**Mean nearest-neighbour distance of Cu6RhIr (P-6m2) as a function of pressure**

For Cu6RhIr (P-6m2), which pressure gives a mean nearest-neighbour distance of 2.580 Å? Within 0.003 Å is close enough. Calculations with PBE in VASP will tell. Runs are only possible at 0, 4, 8 and 12 GPa.

We start at 0 GPa. The result is 2.603 Å. So far the value is too high. Since pressure usually brings the atoms closer together, the search moves to 4 GPa. The result is 2.582 Å. The target is met, so the search finishes.